Finding the biaxial strain in the (010) plane that gives Al5In3Sb8 (Cm) the wanted band gap

We want to find the biaxial strain in the (010) plane at which Al5In3Sb8 (Cm) has a band gap of 0.671 eV, within 0.030 eV. The runs are done with r2SCAN in the unnamed code. Keep in mind that the geometries come from a PBEsol relaxation carried out beforehand. Keep in mind that calculations are available only at 0, +1, +2 and +3 %, so the answer has to be one of these settings.

At 0 %, the first calculation yields 1.196 eV. Result of the first run, at an extreme setting: too high. Settings on one side are therefore excluded, and +2 % is run next. It gives 0.877 eV. From the last two runs, a linear estimate gives roughly +3.3 %. The closest available choice is +3 %, where we find 0.683 eV. This is within the tolerance, so the search stops here.